# Tuning the band gap of ZrHfS4 (P-3m1) by pressure

At which pressure does the band gap of ZrHfS4 (P-3m1) reach 2.19 eV, within 0.03 eV? PBE0@PBE calculations in GPAW answer this. The crystal structures were relaxed beforehand with PBE+D3(BJ). Calculations are available only at 0, 1, 2 and 4 GPa.

At 0 GPa, the starting point, the result is 2.33 eV.
Because the first run, at the end of the range, gave too high a value, all remaining candidates lie on one side. The next is 2 GPa, with a result of 2.03 eV.
A linear estimate through the last two points gives about 0.9 GPa, so the next run is at 1 GPa. It yields 2.17 eV.
This satisfies the tolerance. No more settings are tried.